This part of the data set records a search for the share of K replaced by Na that brings the reflectance at 589 nm of KHS (Pmc2_1) to 6.3 %, to within 0.1 %, using calculations with PBEsol in GPAW. Calculations in this data set can be run only at 0, 25, 75 and 100 %, and no intermediate settings are available.

At 75 %, the starting point, the calculation yields 7.7 %. This is too high, and a single run does not show which way to move, so a second run is made at 100 %, which gives 8.1 %. That step moved away from the target. The search therefore turns to the other side, and the run at 0 % yields 6.3 %. As this lies within the tolerance of the target, the search ended at this point.